**Searching crystals that contain selenium for a target volume per atom**

Using PBEsol in VASP 6.6.1, I calculate the volume per atom of 10 crystals that contain selenium one at a time until one gives 28.8 Å³ within 0.4 Å³.

I already have the mean atomic mass for every candidate, as listed here.

| candidate | mean atomic mass (u) |
|---|---|
| AlGaCu2Se2O2 (C2) | 52 |
| GaInSe2 (I4/mcm) | 86 |
| Mg5Se2S3 (I-4m2) | 38 |
| GaSb3Te4Se2 (Cm) | 110 |
| Pd4Se5S3 (R3) | 76 |
| Y2CdSe4 (P3m1) | 87 |
| Zn2SeS (P-4m2) | 60 |
| AlCdAuSe4 (R3m) | 93 |
| Cd2SnTeSe2 (P-3m1) | 105 |
| CdCu2GeSe4 (I-42m) | 79 |

In earlier results for crystals that contain selenium, the volume per atom mostly rises with the mean atomic mass, so a higher mean atomic mass points to a larger volume per atom. I picked candidates on that basis.

1. For AlCdAuSe4, the first candidate, I get 24.5 Å³.
2. Since the value is below the target, I choose GaSb3Te4Se2, whose mean atomic mass is higher at 110 u. Its result is 28.7 Å³.

So this crystal is the one I was looking for, found after two runs.